This brief records a search among 12 films that contain aluminium for a minimum direct gap of 2.331 eV (tolerance 0.090 eV). Each candidate is calculated in turn with the unnamed plane-wave code at the r2SCAN level.

Earlier calculations provide the mean nearest-neighbour distance for every candidate, as given in the following table.

| candidate | crystal structure | film | mean nearest-neighbour distance (Å) |
|---|---|---|---|
| AlGa3As2P2(010) | Cm | 9.8 Å | 2.366 |
| AlGaIn2P4(11-20) | P3m1 | 10.1 Å | 2.407 |
| Al2In2P3N(11-20) | P3m1 | 3.8 Å | 2.202 |
| AlP(10-10) | wurtzite | 10.0 Å | 2.318 |
| Al2In3As5(11-20) | R3m | 8.4 Å | 2.527 |
| Al5GaN6(10-10) | – | 9 Å, Al at the surface | 1.843 |
| ScZnAlO4(11-20) | R3m | 8.0 Å | 1.888 |
| ScAlIn2N4(010) | Cm | 6.8 Å | 1.954 |
| Al2SiGeO7(010) | Cm | 3.9 Å | 1.745 |
| Cs3AlF6(110) | Fm-3m | 6.5 Å | 2.135 |
| AlInP2(010) | Pmc2_1 | 13.8 Å | 2.415 |
| AlGaO3(010) | Cc | 8.4 Å | 1.724 |

Among films that contain aluminium, a larger mean nearest-neighbour distance has in earlier results mostly gone together with a smaller minimum direct gap. The search makes use of this tendency. Calculation begins with AlGa3As2P2(010), which gives 1.572 eV. Since the value falls short of the target, the next candidate has a smaller mean nearest-neighbour distance. This is Al2In2P3N(11-20) (2.202 Å), which yields 2.394 eV. This is the crystal that was sought, and the search ends here.